### How the strain along [010] under uniaxial stress must be set to reach the wanted volume per atom in Ge2TeS (Cm)

The volume per atom of Ge2TeS (Cm) is to be brought to 22.67 Å³, within 0.02 Å³, by choosing the strain along [010] under uniaxial stress. Each run is a PBEsol calculation in VASP 6.6.1. Only -4.5, -3, -1.5 and 0 % may be used as settings for the runs.

Run 1 at 0 %: 22.78 Å³. At present the value is too high. It is known that stretching a crystal usually gives it more volume, so the search moves to −1.5 %. This gives 22.66 Å³. That lies within the tolerance, and the search is complete after two runs.